Our goal is to find, among 11 crystals that contain germanium, a crystal with a shear modulus of 74.61 GPa, to within 3.00 GPa. The shear modulus is calculated with MACE-MPA-0 in MACE 0.3.16, one candidate at a time. Earlier calculations give us the volume per atom of every candidate, as listed here:

| candidate | structure | volume per atom (Å³) |
|---|---|---|
| CdCu2GeSe2S2 | C2 | 22.104 |
| W4GeC3 | P-43m | 15.490 |
| Si2Ge3Pb2C | Fmm2 | 22.714 |
| ZnGeN2 | R3m | 12.130 |
| Ge3Pb2C5 | C2 | 14.282 |
| Ge5Sn2Pb3 | I-4m2 | 30.665 |
| Ge11C | P3m1 | 21.587 |
| BaGe2PbO6 | P4/mmm | 12.314 |
| Si3Ge2O10 | C2 | 22.117 |
| Ti2Ni2SiGe | P2_1/m | 13.687 |
| PdPt7Si4Ge4 | Cm | 15.929 |

Earlier results give a useful rule for crystals that contain germanium: where the volume per atom is larger, the shear modulus is mostly lower. We let this guide the choice.

We begin with Si3Ge2O10. The calculation gives 10.18 GPa.

As the result falls short of the target, ZnGeN2, with a smaller volume per atom of 12.130 Å³, is calculated next and gives 76.49 GPa.

This is the one, so we stop the search here.